Using PBEsol in VASP, we calculate the maximum zone-centre phonon frequency without LO shift of 13 crystals of space group P3m1 one at a time until one reaches 302.0 cm⁻¹, within 20.0 cm⁻¹.

From earlier calculations, each candidate has the following bulk modulus:

```
candidate,bulk modulus (GPa)
Al3CuPt,135
CaLiGaAs2,51
CdHg2Te2S,45
Mg6TeS5,53
ZrNbCN,285
NbSi3C4,211
ZnHgS2,66
AlGaIn2Sb4,47
Zn4SeS3,76
Mg4TiSiO8,116
CaMg2BiAs,45
Ga2SbAsN2,90
MgCdSnS3,74
```

Earlier results for crystals of space group P3m1 show that those with a higher bulk modulus mostly have a higher maximum zone-centre phonon frequency without LO shift. We use this to guide the choice. First we calculate Al3CuPt, which gives a maximum zone-centre phonon frequency without LO shift of 375.3 cm⁻¹. Too high. A lower bulk modulus should help, so we try Mg4TiSiO8 (116 GPa) and get 913.7 cm⁻¹. The value for Mg4TiSiO8 departs from the target, against expectation. We keep in mind that the bulk modulus is only a guide, and go on. Since the value lies above the target, we move to a lower bulk modulus and take CdHg2Te2S, at 45 GPa. It yields 258.7 cm⁻¹. A linear estimate from the last two results points to a bulk modulus of about 50 GPa. We take CaLiGaAs2, at 51 GPa the closest remaining candidate, and obtain 380.6 cm⁻¹. We need a lower value, so we choose AlGaIn2Sb4, with a lower bulk modulus of 47 GPa. Its result is 307.4 cm⁻¹. With this crystal the search is complete after five runs, since it is the one we are looking for.